## Biaxial strain in the (0001) plane as a control on the volume per atom of AlIn6Sb3As4 (R3m)

The task was to find the biaxial strain in the (0001) plane that brought the volume per atom of AlIn6Sb3As4 (R3m) to 30.2 Å³, within 0.1 Å³. Calculations were done with PBEsol in SIESTA. Runs were possible only at -2, -1, 0, +1 and +2 %.

Starting at 0 %, we obtained 30.6 Å³. Because stretching a crystal usually gives it more volume, and the value so far was too high, we moved to -1 %. It gave 30.2 Å³. That result lay close enough to the target of 30.2 Å³, so no further runs were made.